### Finding the strain along [001] under uniaxial stress that gives Al4SbP3 (P-43m) a chosen volume per atom

Our task is to find the strain along [001] under uniaxial stress at which Al4SbP3 (P-43m) has a volume per atom of 22.535 Å³, within 0.010 Å³. Calculations with PBEsol, run in ABINIT 10.8.3, will answer it. Only the settings -1, 0, +1 and +2 % are open to calculation, and no values in between can be tried.

Starting at 0 %, we find 22.467 Å³.
So far the value is too low. Physics gives a clear hint here: stretching a crystal usually gives it more volume. Following that hint, we move to +1 % and obtain 22.541 Å³.
This result lies within the tolerance, which completes the search.